# Target mean nearest-neighbour distance within crystals of space group P3m1

We want a crystal with a mean nearest-neighbour distance of 2.6107 Å, within 0.0200 Å, from a list of 10 crystals of space group P3m1. Method: LDA, program: GPAW, one candidate per run.

Known mean atomic mass values for the candidates:

<table>
<tr><th>candidate</th><th>mean atomic mass (u)</th></tr>
<tr><td>MgSiN2</td><td>20.1</td></tr>
<tr><td>Zn8Te2Se3S3</td><td>69.5</td></tr>
<tr><td>SiGe3Sn2</td><td>80.6</td></tr>
<tr><td>ScAlGaN3</td><td>30.6</td></tr>
<tr><td>Zr3Mo3C2N4</td><td>53.5</td></tr>
<tr><td>SiSeS</td><td>46.4</td></tr>
<tr><td>GeSn</td><td>95.7</td></tr>
<tr><td>Zn4SeS3</td><td>54.6</td></tr>
<tr><td>Mg2HgSeS2</td><td>65.4</td></tr>
<tr><td>Mo2Te3Se</td><td>108.9</td></tr>
</table>

Earlier work on crystals of space group P3m1 suggests a rule of thumb: where the mean atomic mass is higher, the mean nearest-neighbour distance is mostly larger too. We follow it here. First candidate: SiSeS, with a mean nearest-neighbour distance of 2.3589 Å. Below target. Next is Zn8Te2Se3S3, with a higher mean atomic mass (69.5 u). Result: 2.3670 Å. That falls short. Trying a higher mean atomic mass with GeSn (95.7 u) gives 2.5968 Å. This is the crystal we were looking for, found after three runs.